Search for a given maximum zone-centre phonon frequency without LO shift in crystals of space group R-3m

The search covers 10 crystals of space group R-3m for a maximum zone-centre phonon frequency without LO shift of 307.0 cm⁻¹, within 10.0 cm⁻¹. Each candidate is run separately with LDA in GPAW 26.7.0. Each candidate's volume per atom, taken from earlier calculations:

```json
[
  {"candidate": "SnPbTe2", "volume per atom (Å³)": 31.141},
  {"candidate": "NaTiS2", "volume per atom (Å³)": 16.918},
  {"candidate": "CsBiS2", "volume per atom (Å³)": 28.708},
  {"candidate": "NaScS2", "volume per atom (Å³)": 18.871},
  {"candidate": "NaYF4", "volume per atom (Å³)": 12.810},
  {"candidate": "NaGaF4", "volume per atom (Å³)": 10.586},
  {"candidate": "KScO2", "volume per atom (Å³)": 12.880},
  {"candidate": "AlAuO2", "volume per atom (Å³)": 10.907},
  {"candidate": "SiGe", "volume per atom (Å³)": 20.950},
  {"candidate": "Mg2PI", "volume per atom (Å³)": 22.436}
]
```

Among crystals of space group R-3m, those whose volume per atom is larger have mostly shown a lower maximum zone-centre phonon frequency without LO shift in earlier results. The search uses this as a guide. First up is CsBiS2, at 253.8 cm⁻¹. To go up, the next choice is Mg2PI, whose volume per atom of 22.436 Å³ is smaller. It gives 307.4 cm⁻¹. That matches the target of 307.0 cm⁻¹, so this is the crystal sought, found after two runs.